**Picking one of the crystals of space group Pm that contain phosphorus by its Young's modulus**

This search covers 10 crystals of space group Pm that contain phosphorus. The target is a Young's modulus of 93.1 GPa, within 2.0 GPa. We run MACE-MPA-0+D3(BJ) in MACE for one candidate at a time.

Earlier calculations provide one more number per candidate, the mean nearest-neighbour distance. See the table.

```
candidate      mean nearest-neighbour distance (Å)
Al2GaIn5Sb2P6                                2.495
ZrTiP2Cl2                                    2.500
Ga5InAs3P3                                   2.401
GaIn5As5P                                    2.559
Al4GaIn5P10                                  2.415
GaIn7As2P6                                   2.522
Al2Ga2Sb3P                                   2.507
Li6AsPO8                                     1.753
Al2Ga6P7N                                    2.258
AlGaIn3P5                                    2.432
```

This rule holds for crystals of space group Pm that contain phosphorus in earlier results: if the mean nearest-neighbour distance is larger, the Young's modulus is mostly lower. It guides the search.

For Li6AsPO8, the first candidate, the Young's modulus is 104.8 GPa.

The result is too high. Next comes a crystal with a larger mean nearest-neighbour distance. We take Al2Ga6P7N (2.258 Å) and get 108.7 GPa.

The result for Al2Ga6P7N moved away from the target. This goes against the rule of thumb. So the mean nearest-neighbour distance is not all that counts. We continue the search. Since the value is too high, the next candidate should have a larger mean nearest-neighbour distance. That is Al4GaIn5P10, at 2.415 Å, and it yields 94.2 GPa.

The search ends here, after three runs. This is the crystal we looked for.